From a set of 16 crystals of space group P6_3mc, a crystal with a volume per atom of 24.24 Å³ (tolerance 0.70 Å³) is sought. The calculations are carried out with SevenNet-l3i5+D3(BJ) in SevenNet 0.13.0, for one candidate at a time.

Each candidate is listed below with its previously known mean atomic mass.

| candidate | mean atomic mass (u) |
|---|---|
| HfSiC2 | 57.6 |
| ZnSe | 72.2 |
| HgS | 116.3 |
| ZrSiC2 | 35.8 |
| ZnTe | 96.5 |
| HgCdSe2 | 117.7 |
| ZnO | 40.7 |
| GaSe | 74.3 |
| GaInSe2 | 85.6 |
| WTeS | 114.5 |
| TiSiC2 | 25.0 |
| In2TeSe | 109.1 |
| GaInS2 | 62.2 |
| CdHgS2 | 94.3 |
| WSeS | 98.3 |
| MoSeS | 69.0 |

Previous results for crystals of space group P6_3mc suggest that the volume per atom is mostly larger when the mean atomic mass is higher, and the candidates are chosen accordingly.

1. Calculated first, CdHgS2 gives a volume per atom of 25.71 Å³.
2. That is too high, so the next candidate has a lower mean atomic mass: GaInSe2, at 85.6 u. It gives 26.97 Å³.
3. The result for GaInSe2 runs against the expected trend, moving away from the target. The mean atomic mass therefore offers only partial guidance, and the search continues. With the value too high, GaSe is chosen next for its lower mean atomic mass of 74.3 u. The calculation returns 24.56 Å³.

With this result inside the tolerance, the crystal sought has been found after three runs.